Identification of a crystal with the required ionisation energy among films with (11-20) faces

Among 10 films with (11-20) faces, one with an ionisation energy of 5.302 eV within 0.040 eV is searched for. Each candidate is calculated in turn with PBEsol using Quantum ESPRESSO 7.5.

Earlier calculations give the following values of band gap for the candidates.

| candidate | crystal structure | film | band gap (eV) |
|---|---|---|---|
| Si7C(11-20) | P3m1 | 7.3 Å | 0.4 |
| NiPtTe2(11-20) | R3m | 3.9 Å | 0.2 |
| MgZnCd3Te5(11-20) | R3m | 6.8 Å | 1.7 |
| Zn4TeS3(11-20) | P3m1 | 7.8 Å | 2.0 |
| YAlO3(11-20) | P3m1 | 5.0 Å | 3.5 |
| InCuSe2(11-20) | P3m1 | 8.1 Å | 0.7 |
| BaPbH6(11-20) | R-3m | 3.6 Å | 0.9 |
| GaBN2(11-20) | P3m1 | 7.2 Å | 2.1 |
| Ga4CdSb4S(11-20) | R3m | 6.4 Å | 0.3 |
| ScGaN2(11-20) | R3m | 9.9 Å | 1.7 |

The choice is guided by a trend seen in earlier results for films with (11-20) faces: the band gap and the ionisation energy mostly rise together. Zn4TeS3(11-20) is calculated first, giving 5.537 eV. Since the value is too high, MgZnCd3Te5(11-20) is calculated next for its smaller band gap of 1.7 eV. The result is 5.327 eV. With two runs made in total, this crystal is identified as the one sought.